We searched among 12 crystals that contain hafnium for one with a formation energy of -1.50 eV/atom, within 0.03 eV/atom, calculating the formation energy of one candidate at a time with PBE+D3(BJ) in VASP. Before the search, we gathered the mean nearest-neighbour distance of each candidate from earlier calculations:

| candidate | structure | mean nearest-neighbour distance (Å) |
|---|---|---|
| Hf2TiS6 | P-3m1 | 2.4972 |
| HfWSe4 | P-6m2 | 2.6050 |
| HfTe5 | Cmcm | 2.8950 |
| Zr2HfSnSe8 | Cm | 2.6742 |
| ZrHf4TeSe9 | P3m1 | 2.6828 |
| Hf2SeS3 | P-3m1 | 2.5572 |
| HfSeS | P2/m | 2.5799 |
| Hf3TaSe7S | Cm | 2.5838 |
| HfSnTeS3 | Pm | 2.6046 |
| HfPtTeSe3 | Pm | 2.5907 |
| ZrHf3P4I4 | P3m1 | 2.6764 |
| HfTiSn3Se5S5 | P3m1 | 2.6004 |

Among crystals that contain hafnium, earlier results showed that the formation energy was mostly higher where the mean nearest-neighbour distance was larger. The search followed this trend.

For the first candidate, Hf2TiS6, the calculation gave -1.58 eV/atom. The value lay below the target, so the search moved to a larger mean nearest-neighbour distance. For Hf2SeS3, with 2.5572 Å, the calculation gave -1.61 eV/atom. For Hf2SeS3, the result went the wrong way despite the rule of thumb. Clearly mean nearest-neighbour distance was not all that mattered, and the search continued. Since the value was below the target, the search moved to a larger mean nearest-neighbour distance with Hf3TaSe7S, at 2.5838 Å, which gave -1.22 eV/atom. According to a straight line through the two latest points, the target corresponded to a mean nearest-neighbour distance near 2.5647 Å. We chose HfSeS, whose mean nearest-neighbour distance of 2.5799 Å came closest, and obtained -1.51 eV/atom. With the value inside the tolerance around the target of -1.50 eV/atom, this crystal was the answer, found after four runs.